The question addressed here is which of 10 crystals that contain oxygen has a longitudinal speed of sound of 5.21 km/s, within 0.10 km/s. The longitudinal speed of sound is calculated for one candidate at a time with MACE-MPA-0 in MACE. For all candidates, the mean atomic mass is available beforehand and appears in the table that follows.

| candidate | structure | mean atomic mass (u) |
|---|---|---|
| ScGaO3 | R3 | 32.54 |
| Cs2CuAuO2 | C2/m | 93.06 |
| ErWO4 | Cmmm | 69.18 |
| MgMoPb2O6 | Fm-3m | 63.06 |
| Na2TiO3 | Immm | 23.64 |
| SrZrO2 | R3m | 52.71 |
| YGaCu2O4 | P-3m1 | 43.71 |
| SiSn3O8 | P2/m | 42.68 |
| Li2GaInO4 | C2/m | 32.80 |
| SiGe6O8 | F-43m | 39.46 |

For crystals that contain oxygen, the longitudinal speed of sound has been found in most cases to decrease as the mean atomic mass increases, which informs the selection of the next candidate. Starting with Na2TiO3, the calculated longitudinal speed of sound amounts to 7.77 km/s. This result is too high, so a crystal with a higher mean atomic mass is taken next: SrZrO2, whose mean atomic mass is 52.71 u. It gives 5.37 km/s. As the result is too high, MgMoPb2O6 is chosen next, its mean atomic mass of 63.06 u being higher. It produces 5.09 km/s. Taken together with the guiding rule, the results place the mean atomic mass of the desired crystal between 52.71 u and 63.06 u, in keeping with the target of 5.21 km/s. No candidate yet to be examined has a mean atomic mass in this range, and the search therefore concluded without a result. Of the crystals computed, MgMoPb2O6 came closest, with 5.09 km/s.